Among 11 crystals of space group P4/mmm, one with a formation energy of -1.1725 eV/atom within 0.1000 eV/atom is sought. r2SCAN calculations in the unnamed code, one candidate at a time.

Earlier calculations give the mean nearest-neighbour distance of each candidate:

```
candidate,mean nearest-neighbour distance (Å)
Li2TiMoO6,1.977
La2TiRuO6,2.101
Ta3Nb,2.862
Sr2ZrSnO6,2.207
Sn3PbSeS3,2.952
Nb3AlCu2,2.755
YAlN2,2.283
Sc2AlCo,2.792
Ti2SnPbO6,2.122
NbMo2,2.757
TiNb3,2.837
```

Among crystals of space group P4/mmm, those with a larger mean nearest-neighbour distance have mostly had a higher formation energy in earlier results, which guides the search.

Starting with Sr2ZrSnO6: formation energy -3.0059 eV/atom.

Below the target, so a larger mean nearest-neighbour distance is tried next. Nb3AlCu2, at 2.755 Å, gives -0.0821 eV/atom.

Above the target, so a smaller mean nearest-neighbour distance is tried next. YAlN2, at 2.283 Å, gives -1.1927 eV/atom.

This crystal is the one looked for, and the search ends here.